## Finding the pressure that gives AlGaIn2S6 (P-6m2) its wanted lattice parameter a

Calculations with PBEsol in the unnamed code tell us at which pressure the lattice parameter a of AlGaIn2S6 (P-6m2) equals 3.926 Å within 0.001 Å. The available runs use 0, 0.5, 1, 1.5 and 2 GPa, and nothing lies in between.

The first run, at 0 GPa, gives 3.949 Å.
So far the value is too high. We know that pressure usually shortens the lattice parameters. This points to 0.5 GPa as the next setting, and it yields 3.941 Å.
The last two runs, joined by a straight line, point to about 1.44 GPa. At 1.5 GPa, the nearest available setting, we find 3.926 Å.
That is close enough to the target of 3.926 Å, and the search ends here.